The biaxial strain in the (010) plane at which Ga3Sb2P (Imm2) reaches a target mean nearest-neighbour distance

We look for the biaxial strain in the (010) plane that brings the mean nearest-neighbour distance of Ga3Sb2P (Imm2) to 2.4548 Å within 0.0020 Å, using WC in GPAW 26.7.0. Only -3.6, -2.4, -1.2 and 0 % are available as settings for the runs.

The first run, at −3.6 %, gives 2.4318 Å. We know that stretching a crystal usually moves its atoms apart. With the current value too low, this points to −2.4 %, which yields 2.4428 Å. A straight line through the last two runs reaches the target at about −1.1 %. The nearest available setting, −1.2 %, gives 2.4551 Å. The result meets the target 2.4548 Å within the tolerance, and we stop here after three runs.